The aim is the biaxial strain in the (001) plane giving SnO2 (rutile) a volume per atom of 12.698 Å³, within 0.030 Å³, found by MACE-MPA-0 calculations in MACE. Values exist only at 0, +1, +2 and +3 %, with no intermediate settings.

Initially, at 0 %, the value is 12.533 Å³. The value so far is too low. Since stretching a crystal usually gives it more volume, the next run uses +2 %, which gives 12.863 Å³. A linear estimate places the target at about +1.0 %. The run at the nearest setting, +1 %, yields 12.695 Å³. This meets the target within the tolerance and concludes the search.